**Li8SiGeO8 (Amm2): strain along [010] under uniaxial stress required for a given uniaxial stress**

Problem: at which strain along [010] under uniaxial stress does the uniaxial stress of Li8SiGeO8 (Amm2) reach 1.1 GPa, within 0.2 GPa? Calculations with PET-OMAD-S in UPET 0.3.1 answer this. Admissible settings: -1.6, -0.8, +0.8 and +1.6 %. No intermediate values can be computed.

At -1.6 %, the first run yields -2.3 GPa.

The value so far is too low. Since more stretching needs more tensile stress, the next run uses +0.8 %. It gives 1.1 GPa. The tolerance is met, so no further run is needed.